Searching crystals of space group I4_1md that contain oxygen for a chosen mean nearest-neighbour distance

We look for the crystal among 12 crystals of space group I4_1md that contain oxygen whose mean nearest-neighbour distance is 1.963 Å, within 0.007 Å, and calculate the mean nearest-neighbour distance of one candidate at a time with PET-OMAD-S in UPET 0.3.1.

Each candidate's mean atomic mass is known in advance, as the following table shows.

```
candidate  mean atomic mass (u)
SiGeO4                    27.45
HfSiO4                    45.10
HfGeO4                    52.52
GePbO4                    57.30
WSiO4                     45.99
TiSnO4                    38.43
HfSnO4                    60.20
SiPbO4                    49.88
TaAlO4                    45.32
SnSiO4                    35.13
WGeO4                     53.41
GeSnO4                    42.56
```

The search draws on a trend among crystals of space group I4_1md that contain oxygen: in earlier results, those with a higher mean atomic mass mostly show a larger mean nearest-neighbour distance.

We begin with SiGeO4 and obtain 1.789 Å. The result falls short of the target. We turn to a crystal with a higher mean atomic mass, WSiO4 with 45.99 u, and obtain 1.799 Å. To raise the result, the next candidate is HfSnO4, whose mean atomic mass of 60.20 u is higher. It gives 2.068 Å. A linear estimate calls for a mean atomic mass of about 54.65 u. The nearest candidate still untried is WGeO4, at 53.41 u, and its result is 1.964 Å. This meets the target of 1.963 Å, so this crystal is the one sought.